The task is to pick, from 17 crystals that contain zirconium, a crystal whose bulk modulus is 184 GPa, give or take 7 GPa. Each candidate is calculated in turn with PET-OMat-S, using UPET. Here are the candidates together with their formation energies, taken from earlier calculations.

| candidate | formation energy (eV/atom) |
|---|---|
| ZrNi6Si4 (P-6m2) | -0.67 |
| Zr2BC (P-3m1) | -0.59 |
| ZrHfAlN3 (P3m1) | -1.52 |
| ZrCrN2 (P-3m1) | -0.89 |
| ZrV2CN2 (Imm2) | -1.01 |
| LuZrHf2 (Pmm2) | 0.04 |
| ZrHfCN (P4/mmm) | -1.43 |
| ZrHf4CN4 (R3m) | -1.67 |
| CaZrNi6B (P4mm) | -0.31 |
| Li2ZrTi (Imma) | 0.10 |
| Zr2HfN3 (Cmmm) | -1.81 |
| ZrHf3CN (Amm2) | -0.98 |
| ZrHfTi4V2Si8 (Cmmm) | -0.43 |
| Zr3W2N5 (P-6m2) | -1.04 |
| ZrTaNb4N6 (P3m1) | -1.07 |
| ZrTi2VSi6Ge2 (C2) | -0.46 |
| ZrTi2CN2 (P3m1) | -1.47 |

Among crystals that contain zirconium, a higher formation energy mostly goes together with a lower bulk modulus, as earlier results show. This gives us a useful hint for choosing the next candidate.

We start with ZrTaNb4N6, whose bulk modulus comes out as 263 GPa. To bring the value down, a crystal with a higher formation energy is needed. ZrHfTi4V2Si8, with a formation energy of -0.43 eV/atom, gives 131 GPa. The last two results define a straight line, and that line meets the target at a formation energy of about -0.69 eV/atom. Of the remaining candidates, ZrNi6Si4, with -0.67 eV/atom, is the best match. It gives 183 GPa. This lies close enough to 184 GPa, so the search ends with this crystal after three runs.